The target is a maximum zone-centre phonon frequency without LO shift of 731 cm⁻¹, within 10 cm⁻¹, among 10 crystals that contain aluminium. Calculations with PET-OMAD-S+D3(BJ) in UPET were done for one candidate at a time. For each of the candidates, the bulk modulus is known from previous calculations. These values are given below.

| candidate | bulk modulus (GPa) |
|---|---|
| AlN (wurtzite) | 202.30 |
| Al3SbAsP (Imm2) | 70.62 |
| Al2SeS (P6_3mc) | 37.56 |
| Al5InP6 (P3m1) | 84.26 |
| GaAlP2 (R3m) | 85.78 |
| AlGa3InN5 (Cm) | 186.49 |
| AlGaIn4P6 (P3m1) | 73.66 |
| Sc2AlIn2N5 (R3m) | 212.97 |
| Al4Ga2AsP5 (Cm) | 83.71 |
| AlB5P3N3 (Cm) | 113.38 |

Among crystals that contain aluminium, previous results show that the maximum zone-centre phonon frequency without LO shift is mostly higher where the bulk modulus is higher, so the choice was guided by the bulk modulus.

First, Al5InP6 was calculated, and the result is 478 cm⁻¹. The result falls short of the target, so AlGa3InN5 was chosen for its higher bulk modulus (186.49 GPa). It gives 667 cm⁻¹. Since the result is too low, I moved to AlN, whose bulk modulus is higher at 202.30 GPa, and this gives 727 cm⁻¹. Since this is within the tolerance, the search ended here with the crystal that was being looked for, having needed three runs.